## Pressure required for a target maximum zone-centre phonon frequency without LO shift of H4C9N2O (C2/m)

The pressure is sought at which H4C9N2O (C2/m) has a maximum zone-centre phonon frequency without LO shift of 3224.0 cm⁻¹ within 3.0 cm⁻¹. Each run is an HSE06+D3(BJ) calculation in the unnamed code. The choice of setting is restricted to 0, 1, 2 and 4 GPa.

At 2 GPa, the first result is 3239.8 cm⁻¹. Too high. One run gives no direction, so a second is made at 0 GPa: 3217.4 cm⁻¹. By a straight line through the last two results, the target lies at about 0.6 GPa. Run at the nearest setting, 1 GPa: 3224.1 cm⁻¹. This meets the target within the tolerance, and no further runs are needed.